The task is to find the number of layers at which MoS2 (P6_3/mmc) has an electron affinity of 4.39 eV. A deviation of 0.01 eV is allowed. Each run uses r2SCAN in VASP 6.6.1. These calculations start from structures relaxed with PBE+D3(BJ). Settings in between cannot be run. The allowed settings are 1, 2, 3 and 4 layers.

At 2 layers, the first run gives 4.26 eV. This value is too low. One run does not show which way to go. So we make a second run at 4 layers. It gives 4.39 eV. This result matches 4.39 eV within the tolerance. So the search is complete.